Search over the strain along [1-100] under uniaxial stress for Al6C3N2 (R-3m), target volume per atom 11.12 Å³, tolerance 0.01 Å³. Method r2SCAN, program VASP 6.6.1. Runs can be set up at -1, -0.5, 0, +0.5 and +1 %. Intermediate settings are not possible.

First run at 0 %: 11.17 Å³. The value is too high. Stretching a crystal usually gives it more volume, so the search moves to −0.5 %, which gives 11.15 Å³. Straight-line estimate: −1.25 %. Next run at the nearest available setting, −1 %. Result 11.12 Å³. The target was 11.12 Å³, and this result is within tolerance. Done.